## Selecting among crystals of the NiAs type by maximum atomic spin moment

We screened 9 crystals of the NiAs type for a maximum atomic spin moment of 2.7 μB, within 0.1 μB, by calculating one candidate at a time with PBE in GPAW.

Earlier calculations had provided the mean nearest-neighbour distance for every candidate, as summarised in the following table.

```
candidate  mean nearest-neighbour distance (Å)
MnSe                                     2.675
FeGe                                     2.451
CrSb                                     2.737
VSe                                      2.613
CrAs                                     2.533
MnBi                                     2.869
AlCo                                     2.494
MnS                                      2.526
MnP                                      2.355
```

For crystals of the NiAs type, earlier results indicated that the maximum atomic spin moment was mostly larger when the mean nearest-neighbour distance was larger. The choice of candidates followed this trend. For MnP, calculated first, the maximum atomic spin moment came out as 2.0 μB. This result was too low, so a crystal with a larger mean nearest-neighbour distance was taken next: FeGe, with 2.451 Å, gave 1.7 μB. Contrary to the guiding tendency, the result for FeGe moved away from the target. Factors other than the mean nearest-neighbour distance evidently played a role, and the search continued. As the result was too low, VSe followed, with a larger mean nearest-neighbour distance of 2.613 Å. It gave 1.9 μB. Since the value fell short of the target, the next candidate was chosen with a larger mean nearest-neighbour distance. The calculation for CrSb (2.737 Å) yielded 2.7 μB. This crystal was accordingly the one sought, and no further candidates were examined after four runs.